Among 10 crystals of three elements, which one has an effective hole mass of 0.405 mₑ (within 0.030 mₑ)? We compute candidates singly with r2SCAN in VASP. The structures come from a prior relaxation with rev-vdW-DF2.

Earlier calculations supply the minimum direct gap for all candidates. We list them in the table below.

```
candidate         minimum direct gap (eV)
Sn2SeS (Pmn2_1)                       1.1
Al3Ga5N8 (Pmm2)                       2.3
BaSnO2 (Pma2)                         2.1
ZnSnS2 (R3m)                          1.5
Sc4GeTe7 (P-3m1)                      1.2
Ge4Te3S (Pm)                          0.4
ZrSn2S6 (P-3m1)                       1.8
Zn7GeO8 (Cm)                          1.4
ZrHf2S6 (P-3m1)                       1.8
GeBi2Te4 (R-3m)                       0.7
```

Earlier results on crystals of three elements guide the search. In that group, crystals whose minimum direct gap is larger mostly have a larger effective hole mass.

First we compute GeBi2Te4 and find an effective hole mass of 0.091 mₑ. Too low, so we turn to a larger minimum direct gap and pick Sn2SeS (1.1 eV). The result is 0.247 mₑ. A linear estimate from the last two results suggests a minimum direct gap of roughly 1.5 eV. The closest remaining candidate is ZnSnS2 (1.5 eV), which yields 0.663 mₑ. A straight line through the last two results places the target at a minimum direct gap of about 1.3 eV. Among the remaining candidates, Zn7GeO8 comes nearest, with 1.4 eV, and gives 1.800 mₑ. This result for Zn7GeO8 departs from the target despite its minimum direct gap, so the rule of thumb has limits. The search goes on. We need a smaller minimum direct gap and take Sc4GeTe7, with 1.2 eV. It returns 0.385 mₑ. That matches the target 0.405 mₑ within the tolerance, and the search stops at this crystal after five runs.